Out of 11 crystals of space group I-42m, we want the one with a maximum zone-centre phonon frequency without LO shift of 774 cm⁻¹, within 20 cm⁻¹. Calculations use r2SCAN in the unnamed plane-wave code and treat one candidate at a time. Before starting, it helps to collect what earlier calculations tell us about the mean nearest-neighbour distance of each candidate:

```
candidate   mean nearest-neighbour distance (Å)
Cs3NbO8                                  1.9017
Mg2GaAgS4                                2.3596
GaCd2CuS4                                2.3632
SrHfAl2O6                                1.9763
ScAl2BiO6                                1.9650
Cu2HgGeS4                                2.3044
Mg2GaAgTe4                               2.6986
Mg2GaAgSe4                               2.4855
LiMg2InS4                                2.4515
InCd2AgSe4                               2.6245
LiMg2GaS4                                2.3480
```

In earlier work on crystals of space group I-42m, crystals with a larger mean nearest-neighbour distance mostly had a lower maximum zone-centre phonon frequency without LO shift. We rely on this trend, within crystals of space group I-42m, to pick the next candidate.

The first calculation, for Mg2GaAgSe4, gives 282 cm⁻¹. With the value too low, the next choice is ScAl2BiO6, which has a smaller mean nearest-neighbour distance of 1.9650 Å and gives 781 cm⁻¹. So this is the crystal we were looking for.